# Finding the biaxial strain in the (11-20) plane that gives BP (wurtzite) a chosen band gap

For BP (wurtzite), which biaxial strain in the (11-20) plane gives a band gap of 0.7 eV, within 0.1 eV? We answer this with calculations in VASP, using rSCAN. Runs are possible at -3.6, -2.4, -1.2 and 0 % and at no other settings.

A first calculation at −1.2 % yields 1.1 eV.
That is too high, and one run does not show which way to go, so a second run is made at −2.4 %. It gives 0.7 eV.
That is close enough to the target to count, and the search ends here.